# Biaxial strain in the (010) plane required for a specified volume per atom in Zn3HgSe4 (Pm)

This memo records a search for the biaxial strain in the (010) plane at which Zn3HgSe4 (Pm) has a volume per atom of 24.275 Å³, within 0.020 Å³, using MACE-MPA-0+D3(BJ) in MACE. Only the settings -1.5, -1, -0.5 and 0 % can be run.

At 0 %, the first result is 24.394 Å³. Status: too high. Because stretching a crystal usually gives it more volume, the search moves to -1 %, which yields 24.164 Å³.

From a straight line through the two latest results, the target falls at roughly -0.52 %. The closest available setting is -0.5 %. It yields 24.276 Å³. This satisfies the tolerance, so no further runs are needed. Total: three runs.

The table below lists every run described above, in order of execution.

```
strain (%)  volume per atom (Å³)
0                         24.394
-1                        24.164
-0.5                      24.276
```